### Sc6GaN7 (Immm): finding the biaxial strain in the (100) plane that gives a chosen mean nearest-neighbour distance

For Sc6GaN7 (Immm), the mean nearest-neighbour distance depends on the biaxial strain in the (100) plane. Runs with PET-MAD-S 1.6 in UPET 0.3.1 are used to find where it equals 2.2042 Å, within 0.0007 Å. The settings open to calculation are -1, -0.5, 0, +0.5 and +1 %.

We begin at 0 %. The result is 2.2072 Å.

The current value is too high. Since stretching a crystal usually moves its atoms apart, the setting should move accordingly. The next run uses -0.5 %. Its value is 2.2039 Å.

With this result the target is met within the tolerance. In total the search took two runs.